At which strain along [110] under uniaxial stress does the transverse strain of In3CuAs2Se2 (P-4m2) reach 0.6 %, within 0.1 %? You answer this with PET-MAD-S 1.6 calculations in UPET. You can run the calculation only at -3, -1.5, +1.5 and +3 %.

The first run, at −3 %, gives 1.2 %. So far the result is too high. We know that a crystal that is stretched in one direction usually shrinks across it. This tells us which side to search, and the next run uses +1.5 %, which gives −0.6 %.

From a linear estimate, the target lies at about −1.5 %. You run the nearest setting, −1.5 %, which gives 0.6 %. That meets the target within the tolerance. The search ends here, after three runs.